Among 8 crystals that contain indium, we looked for one with an elastic constant C33 of 297.0 GPa, within 9.0 GPa. The elastic constant C33 was calculated with PET-OMAD-S in UPET 0.3.1, candidate by candidate. Earlier work had computed the formation energy for all candidates. The values follow.

| candidate | structure | formation energy (eV/atom) |
|---|---|---|
| InMo3S3 | P6_3/m | -0.562 |
| ScAl2In2N5 | I-4m2 | -0.873 |
| Ti4AlInN2 | P-6m2 | -1.271 |
| AlIn4N5 | R3m | -0.234 |
| ScTaInC | P6_3mc | -0.616 |
| InBiTe | P3m1 | -0.087 |
| YSc2In2N5 | R3m | -1.117 |
| GaIn2SbAs2 | I-4m2 | -0.152 |

For crystals that contain indium, earlier data linked formation energy and elastic constant C33. A higher formation energy mostly came with a lower elastic constant C33. That guided which candidate we tried.

The search began with AlIn4N5, which gave 270.5 GPa. That was too low. So a crystal with a lower formation energy came next: InMo3S3, with -0.562 eV/atom. It gave 290.8 GPa. This was the one. It met the target of 297.0 GPa, and the search ended after two runs.